The question is which biaxial strain in the (11-20) plane brings the strain normal to the plane of AlGaIn2O6 (P-6m2) to -1.1 %, within 0.2 %. Calculations with LDA in CP2K 2026.2 answer it. The available settings are -2, -1, +1 and +2 %. No others can be run.

First setting: -1 %. Result: 1.1 %. So far the result is too high. Since a crystal that is stretched in a plane usually gets thinner across it, the next setting is +1 %. It gave -1.0 %. This is within the tolerance. The search ends.